The aim was to find the share of In replaced by Al at which the lattice parameter b of ScInN2 (Cm) reached 3.068 Å, within 0.010 Å. This was determined by calculations with SevenNet-0 in SevenNet 0.13.0. The calculations were restricted to 0, 33.3, 66.7 and 100 %, and no other settings were available.

The search began at 0 %, where the result was 3.264 Å. Because the opening run sat at an extreme of the range and its result exceeded the target, the search continued from the one side left open. Setting 33.3 % was tried next and yielded 3.198 Å. A linear estimate from the last two runs placed the target near 99 %. The run was made at the closest available setting, 100 %, and gave 3.064 Å. This value satisfied the tolerance set for the target, and the search finished after three runs in total.